The band gap is to be 3.90 eV, within 0.30 eV, for one of 11 crystals that contain fluorine. Candidates are calculated singly with rSCAN, using Quantum ESPRESSO. Before these calculations, the structures were relaxed with r2SCAN. The mean atomic mass, already known for each candidate, is listed below.

```
candidate   structure  mean atomic mass (u)
KF          rock salt                  29.0
Cs3PdF5        P4/mbm                  66.7
Cs2PtF6         P-3m1                  63.9
ScAg3Cl4F2     I4/mmm                  54.8
RbKCd2F6        Fm-3m                  46.3
RbWN2F         P4/mmm                  63.3
K3SiF7         P4/mbm                  25.3
CsKAg2F6         I422                  50.2
AgF         rock salt                  63.4
NaPF6           Fm-3m                  21.0
Cs2SiCl2F4     I4/mmm                  49.0
```

Earlier results suggest that, for crystals that contain fluorine, a higher mean atomic mass usually comes with a smaller band gap, so we choose accordingly. The first candidate is CsKAg2F6. Its band gap comes out at 0.00 eV. Since the value falls short of the target, we choose a lower mean atomic mass: KF (29.0 u), which gives 6.83 eV. Too high. We therefore take RbKCd2F6, whose mean atomic mass is higher (46.3 u), and obtain 3.77 eV. That is close enough to the target, so this crystal is the answer.